Matching a required minimum direct gap within a set of crystals of three elements

The task: among 11 crystals of three elements, find one with a minimum direct gap of 2.3 eV, give or take 0.1 eV. Each candidate is calculated separately with PBE, using VASP 6.6.1. A relaxation with r2SCAN provided the crystal structures for these calculations. The candidates and their known mean atomic mass are as follows.

```
candidate	mean atomic mass (u)
Zr3TiO8 (Pmmm)	37.5
SnSiO4 (P2_1)	35.1
NaBiO2 (R-3m)	66.0
ZnIn2Se4 (I-4)	87.3
MgZnO2 (R-3m)	30.4
LiBiO2 (R-3m)	62.0
SnSiO4 (Fmmm)	35.1
ZrHfO4 (Pmmn)	55.6
KBiO2 (R-3m)	70.0
Rb2TiF6 (P-3m1)	37.0
AlIn2As3 (I-4m2)	80.2
```

Among crystals of three elements, a higher mean atomic mass has mostly gone with a smaller minimum direct gap in earlier results, which tells us where to look.

First up is Zr3TiO8, with a result of 1.8 eV. Since the result is too low, MgZnO2 comes next. Its mean atomic mass of 30.4 u is lower. The calculation gives 2.3 eV. This crystal meets the target, and we have found it after two runs.